Tuning the lattice parameter c of K3SbO4 (P2/c) by share of K replaced by Na

We look for the share of K replaced by Na that brings the lattice parameter c of K3SbO4 (P2/c) to 5.49 Å, to within 0.01 Å, with PBEsol calculations run in VASP. Calculations are limited to the settings 0, 50, 83.3 and 100 %.

The first run, at 0 %, gives 5.69 Å. The first run used an end setting of the range and its result was too high, so only settings on one side remain. The next is 83.3 %, which gives 5.49 Å. The result is close enough to 5.49 Å, and the search ends here.